Our target is a band gap of 0.631 eV, with a tolerance of 0.100 eV, somewhere among 11 crystals of space group C2 that contain sulfur. We calculate the candidates one by one with PBEsol in GPAW.

The following table gives the formation energy for each candidate, as obtained in earlier calculations.

| candidate | formation energy (eV/atom) |
|---|---|
| CdAg2SiSe2S2 | -0.382 |
| Li2In2Te3S | -0.662 |
| Ti2GaSeS2 | -0.914 |
| Ag6HS2Cl | -0.052 |
| PtSn3Se2S6 | -0.437 |
| Li6HS2Cl | -1.114 |
| Al2Ag2SeS3 | -0.709 |
| Li6HS2Br | -1.081 |
| Li6HS2I | -1.034 |
| GaIn3Cd2S8 | -0.604 |
| ZrHfTeSeS2 | -0.935 |

To choose the next candidate, the workflow relies on earlier results for crystals of space group C2 that contain sulfur: in these, a higher formation energy mostly comes with a smaller band gap.

1. The search begins with Li6HS2Cl, whose band gap is 3.148 eV.
2. Too high, so we choose a higher formation energy. The next candidate is PtSn3Se2S6 (-0.437 eV/atom), which gives 0.783 eV.
3. Fitting a straight line to the last two results places the target at a formation energy of about -0.393 eV/atom. CdAg2SiSe2S2, at -0.382 eV/atom, is the closest of those left, and its result is 0.613 eV.

With 0.613 eV, CdAg2SiSe2S2 meets the target. In total we needed three runs.